# Searching crystals of space group P-3m1 for a wanted volume per atom

Let's search 8 crystals of space group P-3m1 for one whose volume per atom comes to 10.23 Å³, within 0.70 Å³, calculating one candidate at a time with MACE-MPA-0 in MACE. Each candidate comes with a known mean atomic mass:

```
candidate   mean atomic mass (u)
SrCu2Sb2                      92
Sr2MnGeO6                     40
LiSbTe2                       96
Ba3Hf2TiO9                    64
K3I2Br                        75
MgCu2SiO4                     30
Rb2PtC2                       78
ZrTi2O6                       31
```

We can lean on earlier results here. For crystals of space group P-3m1, a higher mean atomic mass mostly comes with a larger volume per atom.

1. The first candidate is SrCu2Sb2, and it gives 25.69 Å³.
2. That is too high, so a crystal with a lower mean atomic mass comes next: Sr2MnGeO6, with a mean atomic mass of 40 u. It gives 13.03 Å³.
3. The value is too high. A crystal with a lower mean atomic mass is taken next, ZrTi2O6 (31 u), and gives 10.11 Å³.

This is the crystal that meets 10.23 Å³, and we stop.